Among 12 crystals of space group Pmm2, one with a mean nearest-neighbour distance of 2.885 Å is sought. The tolerance is 0.020 Å. Candidates are calculated one after the other with PET-OMAD-S in UPET 0.3.1. The table below gives the known mean atomic mass of each candidate.

```
candidate     mean atomic mass (u)
HfTiCuBi3                   152.81
AgAuHg2                     176.50
KScTeS                       60.93
Ag5PdSn2                    110.40
Si11Ge                       31.80
AlCu6Pb                      76.93
TiWSiGe                      83.11
ZrHfTi3W3Si8                 74.34
In3Ag3Sn2                   113.19
Si5Sn3                       62.07
In2SbAs                     106.58
GaIn7As8                     92.05
```

Among crystals of space group Pmm2, a higher mean atomic mass mostly goes with a larger mean nearest-neighbour distance. Earlier results show this. The choice of candidate follows from it.

KScTeS is calculated first. Its mean nearest-neighbour distance is 2.679 Å.

Too low. The next pick is In2SbAs, whose mean atomic mass is higher, at 106.58 u. The result is 2.695 Å.

The result is below the target. So a crystal with a higher mean atomic mass comes next: HfTiCuBi3, at 152.81 u. It yields 2.888 Å.

That is the crystal looked for. No further candidates are needed.